Target for Al4GaP5 (I-4): minimum direct gap of 1.08 eV, tolerance 0.02 eV. The setting varied is thickness of a film with (100) faces. Calculations use PBE in VASP 6.6.1. The available settings are 4.4, 8.7, 13.1 and 17.4 Å, and no others can be run.

Run 1: 8.7 Å, result 1.02 eV. The value falls short of the target. A probe at 17.4 Å returns 1.18 eV.

Between 8.7 Å and 17.4 Å the target is crossed, so 13.1 Å is tried: 1.08 eV. Close enough to the target of 1.08 eV. Search finished.

Below is each run from this entry, listed in the order it was made.

| thickness (Å) | minimum direct gap (eV) |
|---|---|
| 8.7 | 1.02 |
| 17.4 | 1.18 |
| 13.1 | 1.08 |